MgZnSn6O8 (single layer): search over biaxial strain in its plane for a target minimum direct gap

Using HSE06 in VASP, I vary the biaxial strain in its plane until the minimum direct gap of MgZnSn6O8 (single layer) is 3.649 eV to within 0.003 eV. All geometries come from an earlier relaxation with PBEsol. My runs have to be done at one of 0, +1, +2 and +4 %.

Run 1 at 0 %: 3.657 eV. My starting point was already at the end of the range, and the result there was too high. That leaves only one direction to go, so the next run was +1 %, which gave 3.649 eV. That matches 3.649 eV within tolerance. Done.